Exercise: at which biaxial strain in the (0001) plane does the band gap of RbLaS2 (R-3m) reach 2.45 eV, within 0.01 eV? We answer this with WC calculations in GPAW 26.7.0. Consider only -2, -1, 0, +1 and +2 %, since runs at any other setting are not possible here.

Start with 0 %. The result is 2.51 eV. The value is above the target, and a single point gives no direction. We therefore try -2 %, which gives 2.40 eV. A straight line through the last two runs reaches the target at about -1.1 %. The nearest available setting is -1 %, which gives 2.46 eV. This lies within the tolerance, and the search ends.